Which of 9 crystals of space group Imm2 had a band gap of 0.981 eV, within 0.100 eV? To find out, we calculated the band gap of one candidate at a time, using HSE06@PBE in GPAW 26.7.0. All structures had been relaxed with PBEsol before we ran the calculations described here.

We already had the mean atomic mass of all candidates, as shown in the table below.

```
candidate    mean atomic mass (u)
Mg2Cd3SeS4                  59.31
MgZn2O3                     33.84
Si3Sn                       50.74
Al4GaN5                     24.77
AlB2N3                      15.10
Na3LiZn2S4                  33.49
Ga2In3As3P2                 77.06
Al2BSbAs2                   56.06
AlGa2In2N5                  46.61
```

We used a trend seen in earlier results for crystals of space group Imm2: those with a higher mean atomic mass mostly had a smaller band gap. This guided which candidate we picked.

1. The search started with Al2BSbAs2. The calculation gave 1.454 eV.
2. Since the value was too high, the next candidate needed a higher mean atomic mass. We took Mg2Cd3SeS4 (59.31 u), which gave 1.286 eV.
3. The result was above the target. We therefore picked Ga2In3As3P2, with a higher mean atomic mass of 77.06 u, and got 0.822 eV.

The results and the rule behind the search told us that the wanted crystal should have a mean atomic mass between 59.31 u and 77.06 u. Since no candidate we had not yet tried lay in that range, we stopped there. Of the crystals we computed, Ga2In3As3P2 came closest, with a value of 0.822 eV.